This section describes a search for the pressure that brings the density of TiNbAlRu (F-43m) to 7.33 g/cm³, within a tolerance of 0.02 g/cm³. All runs used PBE in Quantum ESPRESSO. Runs could be performed only at 0, 2.5, 5, 7.5 and 10 GPa.

We started at 0 GPa, which gives 7.02 g/cm³. At this point the value is too low. It is known that pressure raises the density. Following this, we chose 5 GPa, which gives 7.22 g/cm³.

The linear estimate based on the last two runs is about 7.8 GPa. At 7.5 GPa, the nearest setting available, the result is 7.32 g/cm³. This value is close enough to the target of 7.33 g/cm³, and no further runs are needed.